The question here is at which biaxial strain in the (010) plane the minimum direct gap of NbInO4 (Cmmm) reaches 1.901 eV, within 0.010 eV. We answer it with PBEsol calculations in GPAW 26.7.0. The settings we can run are 0, +1.2, +2.4 and +3.6 %, and those are the only ones available to us.

At 0 %, our first calculation comes out at 2.055 eV.

Since the first run sat at one end of the range and its value was already too high, there is only one direction left to go. So we move to +2.4 %, which gives 1.896 eV.

That falls within the tolerance, so we are done.

Between the runs, we can interpolate: exactly 1.901 eV would come at about +2.32 %.